### Finding the pressure that gives BaBr2 (Pnma) a target volume per atom

Runs with PBEsol in VASP are used to find the pressure at which the volume per atom of BaBr2 (Pnma) equals 29.59 Å³ within 0.30 Å³. Calculations are available only at the following settings: 0, 2, 4 and 8 GPa.

The search begins at 0 GPa, with a result of 32.74 Å³. So far the result is too high. It is known that pressure lowers the volume per atom. The search therefore continues with 2 GPa and obtains 30.84 Å³. A straight line through the last two runs reaches the target at about 3.3 GPa. The nearest available setting is 4 GPa, which gives 29.43 Å³. The result is close enough to the target of 29.59 Å³, and the search stops here.

The runs described above are gathered here, with the earliest first.

| pressure (GPa) | volume per atom (Å³) |
|---|---|
| 0 | 32.74 |
| 2 | 30.84 |
| 4 | 29.43 |